### Finding the biaxial strain in the (0001) plane that gives AlGaBiSb (P3m1) a chosen in-plane stress

The aim is to find the biaxial strain in the (0001) plane at which AlGaBiSb (P3m1) has an in-plane stress of -1.6 GPa, within 0.2 GPa. The runs use PBE in VASP. Calculations are available only at -1.5, -0.75, +0.75 and +1.5 %.

At +0.75 %, the first result is 0.7 GPa. The result so far was too high. Since more stretching needs more tensile stress, the next run used -1.5 %. It gave -1.6 GPa. This is close enough to the target. The search took two runs in all.